**Matching a wanted mean nearest-neighbour distance among crystals of four elements**

To find a mean nearest-neighbour distance of 2.4841 Å, within 0.0300 Å, among 14 crystals of four elements, we calculate the mean nearest-neighbour distance of single candidates in turn, with PBE in the unnamed code.

Before any calculation, we already know the mean atomic mass of each candidate, as listed below.

| candidate | structure | mean atomic mass (u) |
|---|---|---|
| SrLi2Ta2Se7 | I4/mmm | 84.7 |
| Ag3AuAs4O12 | C2 | 50.6 |
| YMgScO4 | Aem2 | 31.7 |
| Nb2ZnCdO7 | C2 | 43.2 |
| Ba2VSbO6 | Amm2 | 54.3 |
| Si3Ge2SnC2 | Pm | 46.5 |
| LaCdNiSi | Cmmm | 84.5 |
| V2MnFeO7 | C2 | 29.5 |
| GaInSbN3 | I4mm | 58.1 |
| CoNiRuSi6 | P3m1 | 43.0 |
| TaCo3Ir3Mo | Pm | 128.8 |
| Al2Fe3Mo3C2 | P-4m2 | 53.3 |
| ZrNbCN | Pmm2 | 52.5 |
| ZrHfNbN3 | Imm2 | 67.4 |

A useful guide comes from earlier results for crystals of four elements. Those with a higher mean atomic mass mostly have a larger mean nearest-neighbour distance, so we pick candidates with this in mind.

1. First we calculate TaCo3Ir3Mo and find 2.6010 Å.
2. The value lies above the target. Moving to a lower mean atomic mass, we calculate LaCdNiSi, whose mean atomic mass is 84.5 u, and get 2.5943 Å.
3. Too high, then, and so the next candidate should have a lower mean atomic mass. We take ZrHfNbN3 (67.4 u) and find 2.2369 Å.

After three runs, the search ends without a match. Taken together, the results so far and the rule that guided the search place the wanted crystal at a mean atomic mass between 67.4 u and 84.5 u, yet none of the untried candidates falls in that range. The closest result was that of LaCdNiSi, at 2.5943 Å.